The question is which of 10 crystals of space group R3m has a mean nearest-neighbour distance of 2.83 Å, within 0.04 Å. We calculate the mean nearest-neighbour distance one candidate at a time, with PET-MAD-S 1.6 in UPET.

For every candidate we already have the mean atomic mass, and the table gives it.

| candidate | mean atomic mass (u) |
|---|---|
| Si3Ge4Sn | 61.69 |
| GeTe | 100.11 |
| Al2TeC | 48.39 |
| GeC | 42.32 |
| Mg2Cd2Te3Se | 91.90 |
| ZnGeAsP | 60.98 |
| ScBN2 | 20.95 |
| SnPbBiAs | 152.45 |
| GaAgBrN | 67.88 |
| TiAlN2 | 25.72 |

Earlier results for crystals of space group R3m show that those with a higher mean atomic mass mostly have a larger mean nearest-neighbour distance, and this guides the choice. Our first choice is Al2TeC. The result is 2.15 Å. Too low. The next candidate, GeTe, has a higher mean atomic mass of 100.11 u and gives 2.83 Å. So this is the crystal in question, and no further candidates need to be checked.